Tuning ZrHf3Se2S6 (Pm) to a wanted effective electron mass by varying the biaxial strain in the (001) plane

The question is at which biaxial strain in the (001) plane the effective electron mass of ZrHf3Se2S6 (Pm) reaches 0.53 mₑ, within 0.01 mₑ. I answered it with optB86b-vdW calculations in VASP. The crystal structures were relaxed beforehand with PBE+D3(BJ), not with the method used for these values. You can't pick an arbitrary value here. Runs are possible only at 0, +1.5, +3 and +4.5 %.

The run at 0 % is the starting point, and it yields 0.47 mₑ.
Since the opening run sat at an extreme of the available settings and fell short, there is only one direction left to go. The next choice is therefore +3 %, which gives 0.59 mₑ.
A straight line through the last two runs reaches the target at about +1.5 %. The nearest available setting is +1.5 %, which gives 0.54 mₑ.
That meets the target within the tolerance, and the search ends here.